## Selection from films that contain nitrogen by ionisation energy

Among 12 films that contain nitrogen, the aim is an ionisation energy of 5.06 eV (tolerance 0.10 eV). Candidates are calculated one by one using r2SCAN+D3(BJ)-ATM in the unnamed plane-wave code.

Earlier calculations give the mean nearest-neighbour distance of each candidate:

<table>
<tr><th>candidate</th><th>crystal structure</th><th>film</th><th>mean nearest-neighbour distance (Å)</th></tr>
<tr><td>InN(10-10)</td><td>wurtzite</td><td>12.3 Å</td><td>2.11</td></tr>
<tr><td>TaNO(010)</td><td>P2_1/c</td><td>10.1 Å</td><td>1.98</td></tr>
<tr><td>YSc4InN6(110)</td><td>–</td><td>9 Å, In at the surface</td><td>2.23</td></tr>
<tr><td>CsCSN(100)</td><td>Pnma</td><td>12.3 Å</td><td>1.79</td></tr>
<tr><td>ScAlN2(110)</td><td>P4/mmm</td><td>19.3 Å</td><td>2.10</td></tr>
<tr><td>Al2GaInN4(100)</td><td>I-4</td><td>6.8 Å</td><td>1.86</td></tr>
<tr><td>ScInN2(11-20)</td><td>P3m1</td><td>8.9 Å</td><td>2.07</td></tr>
<tr><td>YSc2N3(001)</td><td>Cmcm</td><td>9.3 Å</td><td>2.20</td></tr>
<tr><td>Hf2CN4(10-11)</td><td>P-3m1</td><td>11.3 Å</td><td>1.71</td></tr>
<tr><td>MgGeN2(100)</td><td>Pna2_1</td><td>13.8 Å</td><td>1.87</td></tr>
<tr><td>YScInN3(010)</td><td>Imm2</td><td>4.7 Å</td><td>2.25</td></tr>
<tr><td>Ca2NCl(11-20)</td><td>R-3m</td><td>5.4 Å</td><td>2.42</td></tr>
</table>

Guided by earlier results for films that contain nitrogen, in which the ionisation energy is mostly lower where the mean nearest-neighbour distance is larger, the search proceeds accordingly. The first candidate is Ca2NCl(11-20), with an ionisation energy of 2.78 eV. The value is too low. Next comes TaNO(010), with a smaller mean nearest-neighbour distance of 1.98 Å, giving 3.17 eV. This is too low, so a crystal with a smaller mean nearest-neighbour distance follows: Hf2CN4(10-11), with 1.71 Å. It gives 5.73 eV. A straight line through the last two results puts the target at a mean nearest-neighbour distance of about 1.78 Å. Of the remaining candidates, CsCSN(100) comes nearest (1.79 Å) and gives 5.78 eV. CsCSN(100) departs from the rule of thumb, as its result lies further from the target. Factors beyond mean nearest-neighbour distance play a role. To lower the result, the search moves to a larger mean nearest-neighbour distance with MgGeN2(100) (1.87 Å), which gives 5.00 eV. After five runs, this crystal is identified as the one sought.